# Searching indium-doped crystals for a target substitution energy

Among 14 indium-doped crystals, we look for one with a substitution energy of 2.73 eV within 0.20 eV. PBE+D3(BJ) calculations in VASP handle one candidate after the other.

Earlier calculations supply these values of the change in volume per atom for the candidates:

| candidate | crystal structure | defect | change in volume (%) |
|---|---|---|---|
| TaWS4 | P-6m2 | In-doped, cell of 24 atoms | 2.17 |
| PtSnS4 | P3m1 | In-doped, cell of 36 atoms | -1.79 |
| TiSnSe2S2 | P3m1 | In-doped, cell of 24 atoms | -2.15 |
| NbTe2 | C2/m | In-doped, cell of 27 atoms | 1.37 |
| ZrSnSe4 | P2/m | In-doped, cell of 24 atoms | -0.46 |
| W2SeS3 | P3m1 | In-doped, cell of 24 atoms | 3.51 |
| W2Mo2Se3S5 | Cm | In-doped, cell of 24 atoms | 3.62 |
| SnO | P4/nmm | In-doped, cell of 32 atoms | -1.08 |
| W2Mo2Se5S3 | P3m1 | In-doped, cell of 36 atoms | 2.19 |
| NbWTeSe3 | P3m1 | In-doped, cell of 24 atoms | 1.06 |
| TiSnS4 | P-3m1 | In-doped, cell of 24 atoms | 1.16 |
| NbMoSe2S2 | P-6m2 | In-doped, cell of 24 atoms | 2.56 |
| SnSe2 | CdI2 type | In-doped, cell of 27 atoms | -1.35 |
| SnS2 | CdI2 type | In-doped, cell of 27 atoms | -2.13 |

Earlier results for indium-doped crystals show that those with a larger change in volume per atom mostly have a higher substitution energy. This guides the choice among the candidates.

We start with In-doped W2SeS3, whose substitution energy comes out as 5.02 eV. That is too high, so the next candidate has a smaller change in volume per atom: In-doped NbWTeSe3, at 1.06 %. It gives 2.67 eV. This crystal reaches the target of 2.73 eV within the tolerance, and the search stops.